The task is to pick from 14 crystals of space group Pmm2 one whose mean nearest-neighbour distance is 1.576 Å, to within 0.030 Å. I run MACE-MPA-0+D3(BJ) calculations in MACE for one candidate after another.

The mean atomic mass of each candidate is already known and listed below.

```
candidate	mean atomic mass (u)
BeCd2HgSe4	93.79
Al4As3P	45.46
CdHg3I5Br3	132.37
Ga4As3P	66.83
Al2Ga4AsP5	46.89
WMo3S8	60.68
W2SeS3	90.47
ZrHfSO3	58.30
GaBN2	27.14
TaVO5	44.56
Ba2ScNbO6	50.85
BaCaTi2O6	36.91
Ca2ScNbO6	31.40
In4As3P	89.38
```

I choose using a trend from earlier results for crystals of space group Pmm2: where the mean atomic mass is higher, the mean nearest-neighbour distance is mostly larger as well.

The first candidate is In4As3P. Its mean nearest-neighbour distance is 2.603 Å. Too high. I move to a lower mean atomic mass and choose Ca2ScNbO6 (31.40 u), which gives 2.027 Å. The value is too high, so the next candidate is GaBN2, with a lower mean atomic mass of 27.14 u. It yields 1.557 Å. This crystal meets the requirement, and the search ends.